Among 12 crystals of space group P-62m that contain arsenic, which one has an elastic constant C13 of 119 GPa, within 5 GPa? Calculations with PET-OMat-S in UPET check one candidate at a time. The formation energy of every candidate is known from earlier calculations. Here they are.

| candidate | formation energy (eV/atom) |
|---|---|
| Mn3Co3AsP2 | -0.492 |
| CuRhAs | -0.163 |
| Co2NiIrAs2 | -0.043 |
| Hf3As2S3 | -1.094 |
| CoRhAs | -0.146 |
| Co2NiPtAs2 | -0.058 |
| Mn3Ni3AsP2 | -0.442 |
| Ba2NaLiAs2 | -0.891 |
| Ca3Ag3SbAs2 | -0.751 |
| Co2NiPdAs2 | -0.101 |
| Li6CoAs2 | -0.254 |
| V3As2Se3 | -0.228 |

The rule for crystals of space group P-62m that contain arsenic is simple. A higher formation energy mostly comes with a higher elastic constant C13. So formation energy guides the search. V3As2Se3 is calculated first. Its elastic constant C13 is 33 GPa. That is too low. So a crystal with a higher formation energy is next: Co2NiIrAs2, with -0.043 eV/atom. It gives 146 GPa. A linear estimate from the last two results gives a formation energy of about -0.087 eV/atom. The closest remaining candidate is Co2NiPdAs2 (-0.101 eV/atom). Its result is 132 GPa. This is too high, so we need a lower formation energy. CuRhAs has -0.163 eV/atom. Its result is 123 GPa. This is the crystal we were looking for.